Among 8 crystals of two elements, a minimum direct gap of 1.508 eV (tolerance 0.200 eV) is sought. Each candidate is calculated in turn with r2SCAN+rVV10 using VASP. All calculations start from structures previously relaxed with r2SCAN.

Each candidate's mean atomic mass is available in advance, as listed here.

<table>
<tr><th>candidate</th><th>mean atomic mass (u)</th></tr>
<tr><td>Al2O3 (C2/m)</td><td>20.4</td></tr>
<tr><td>Al2O3 (Cmc2_1)</td><td>20.4</td></tr>
<tr><td>CoF2 (P4_2/mnm)</td><td>32.3</td></tr>
<tr><td>HgSe (P3_121)</td><td>139.8</td></tr>
<tr><td>AgCl (rock salt)</td><td>71.7</td></tr>
<tr><td>PbSe (rock salt)</td><td>143.1</td></tr>
<tr><td>Cs2O (R-3m)</td><td>93.9</td></tr>
<tr><td>GaSb (wurtzite)</td><td>95.7</td></tr>
</table>

For crystals of two elements, previous results link a higher mean atomic mass to a smaller minimum direct gap in most cases, which informs the next choice.

For GaSb, the first candidate, the minimum direct gap comes out as 0.384 eV.

Since the value is below the target, a candidate with a lower mean atomic mass follows: AgCl, at 71.7 u. Result: 3.483 eV.

A linear estimate from the last two results gives a mean atomic mass of about 87.0 u. The closest remaining candidate is Cs2O (93.9 u), which yields 1.771 eV.

The search stops here with no match. For the mean atomic mass, the results so far and the search rule give a range of 93.9 u to 95.7 u, which contains no untried candidate. In total, three runs were made, and the closest was Cs2O with 1.771 eV.